## Finding the right pressure for a target bulk modulus in AlAs (zinc blende)

At which pressure does the bulk modulus of AlAs (zinc blende) come to 74.24 GPa, within 0.40 GPa? I tried to answer this with PBEsol calculations in Quantum ESPRESSO. The settings available to me were limited to 0, 0.5, 1, 1.5 and 2 GPa.

I began with 2 GPa, which gives 80.73 GPa.

At the edge of the available range, the first setting gives a value above the target. The search is thus restricted to one side. Setting 1 GPa is tried next and yields 76.56 GPa.

Drawing a straight line through the last two results, I expect the target near 0.44 GPa. I ran the closest available setting, 0.5 GPa, and got 74.45 GPa.

This is within the tolerance, so the search is over.

I have gathered all of these runs in the table that follows, listed in the order I ran them.

| pressure (GPa) | bulk modulus (GPa) |
|---|---|
| 2 | 80.73 |
| 1 | 76.56 |
| 0.5 | 74.45 |